For ZnCd2Te2Se (P3m1), we search for the biaxial strain in the (10-10) plane that gives a mean nearest-neighbour distance of 2.6292 Å, with a tolerance of 0.0010 Å. The calculations use PET-OMAD-S in UPET. You can pick from -1.6, -0.8, 0, +0.8 and +1.6 %, and no other settings are possible for the runs.

We start at 0 % and get 2.6457 Å.

It helps to remember that stretching a crystal usually moves its atoms apart. Our value is too high, so -1.6 % is the next setting on the right side, and it gives 2.6293 Å.

This is within the tolerance of the target, so the search stops here.